### Search among films that contain thorium for a target density of states near the Fermi level

Among 11 films that contain thorium, a crystal with a density of states near the Fermi level of 0.87 states/eV per atom, within 0.03 states/eV per atom, is sought. Calculations with r2SCAN in the unnamed plane-wave code are carried out for one candidate after another. The following table lists the candidates together with their mean nearest-neighbour distance, taken from earlier calculations.

| candidate | crystal structure | film | mean nearest-neighbour distance (Å) |
|---|---|---|---|
| ThCoSi3(100) | I4mm | 12.4 Å | 2.402 |
| ThPd(001) | Pnma | 11.6 Å | 2.904 |
| ThCd2(11-20) | P6/mmm | 7.5 Å | 3.090 |
| ThWB4(010) | Cmmm | 4.8 Å | 2.053 |
| ThSbTe(100) | P4/nmm | 10.9 Å | 3.186 |
| ThAg2(11-20) | P6/mmm | 7.2 Å | 2.942 |
| Th4CuAu(101) | – | 9 Å, Au at the surface | 2.969 |
| ThPd2Si2(100) | I4/mmm | 4.2 Å | 2.540 |
| ThCu2(11-20) | P6/mmm | 10.8 Å | 2.657 |
| ThNi(100) | Pnma | 20.8 Å | 2.766 |
| Th3Y(111) | Cu3Au type | 8.6 Å | 3.490 |

Earlier results for films that contain thorium show that those with a larger mean nearest-neighbour distance mostly have a higher density of states near the Fermi level. This was used to guide the choice of candidates.

1. ThPd2Si2(100) is calculated first. A density of states near the Fermi level of 0.60 states/eV per atom is obtained.
2. Since the value is too low, a candidate with a larger mean nearest-neighbour distance is chosen. ThPd(001) (2.904 Å) gives 1.00 states/eV per atom.
3. A straight line through the last two results puts the target at a mean nearest-neighbour distance of about 2.786 Å. Of the remaining candidates, ThNi(100) comes closest with 2.766 Å, and it gives 0.89 states/eV per atom.

The target of 0.87 states/eV per atom is matched within the tolerance by this crystal, and the search was closed after three runs.